### Which biaxial strain in the (001) plane gives Ba2LaTaO6 (C2/m) the wanted minimum direct gap

Search log for Ba2LaTaO6 (C2/m): which biaxial strain in the (001) plane gives a minimum direct gap of 5.260 eV, with a tolerance of 0.005 eV? Each point is an HSE06 calculation in VASP. No relaxation was part of these runs. The structures had already been relaxed with r2SCAN. Runs can be done at -3, -2, -1 and 0 % only.

Run 1, at −2 %, comes out at 5.251 eV.

That is too low, and one run does not show which way to move, so a second run goes at 0 %. It gives 5.184 eV.

Next comes −3 %, on the other side, because the previous step led away from the target. It yields 5.276 eV.

Neither −3 % nor −2 % comes within tolerance of the target, although the two neighbours bracket 5.260 eV. Of the two, −2 % is closer, at 5.251 eV. By linear interpolation the target would sit at about −2.4 %.

Runs so far, in chronological order:

\begin{tabular}{lr}
\hline
strain (\%) & minimum direct gap (eV) \\
\hline
-2 & 5.251 \\
0 & 5.184 \\
-3 & 5.276 \\
\hline
\end{tabular}